The question is which of 12 crystals that contain oxygen has a band gap of 2.28 eV, within 0.20 eV. It is answered by calculating the band gap of the candidates one by one, with HSE06 in VASP 6.6.1. For the relaxation of the crystal structures, which was done before these calculations, PBE+D3(BJ) had been used.

The table below gives the known mean atomic mass of all candidates.

| candidate | mean atomic mass (u) |
|---|---|
| GeO2 (P4_2/nmc) | 34.9 |
| ZrP2H2O6 (P-3m1) | 22.8 |
| SrO (P4/nmm) | 51.8 |
| PtSO (R3m) | 81.0 |
| ZrTe2O8 (P-3m1) | 43.1 |
| Sb2IBrO2 (P4mm) | 80.4 |
| NbIBrO (C2) | 78.9 |
| ZnSnO2 (P4mm) | 54.0 |
| MgH2O2 (P-3m1) | 11.7 |
| AuHO (Aem2) | 71.3 |
| TiAl2PbO6 (P-3m1) | 40.5 |
| KCuH2O2 (C2) | 22.8 |

The choice of candidates can be guided by earlier results for crystals that contain oxygen. In those, the band gap was mostly smaller when the mean atomic mass was higher. A value of 4.60 eV is obtained for SrO, the first candidate. The result lies above the target. For this reason Sb2IBrO2 is taken next, as its mean atomic mass is higher (80.4 u). A value of 1.93 eV is obtained. The next candidate is chosen with a straight line through the last two results, which meets the target at a mean atomic mass of about 76.7 u. This is closest to NbIBrO (78.9 u), which gives 1.77 eV. The result for NbIBrO has moved away from the target, against the rule of thumb. So mean atomic mass is not all that counts, and the search is continued. A lower mean atomic mass should bring the value up, so AuHO is chosen, with 71.3 u. Its result is 1.25 eV. With AuHO, the search has moved away from the target, contrary to the rule of thumb. Mean atomic mass is thus only a rough guide, and further candidates are tried. A lower mean atomic mass should bring the value up, so ZnSnO2 is chosen, with 54.0 u. Its result is 2.26 eV. The target, 2.28 eV, is met within the tolerance, so the search ends with this crystal after five runs.